We look for the pressure at which CaTiO3 (cubic perovskite) has a density of 4.03 g/cm³. A result within 0.01 g/cm³ of this counts as a match. All runs use rigid-ion Morse in LAMMPS. We cannot choose any setting we like here. The only ones we can run are 0, 1.5, 3 and 6 GPa.

The first run, at 0 GPa, gives 3.96 g/cm³. The value so far is too low. We know that pressure raises the density, so the next setting should lie on the side this points to. We try 1.5 GPa, which gives 4.00 g/cm³.

If we draw a straight line through the last two results, it meets the target at roughly 2.6 GPa. We take the closest available setting, 3 GPa, and get 4.03 g/cm³. Because this is within the tolerance, the search is finished after three runs.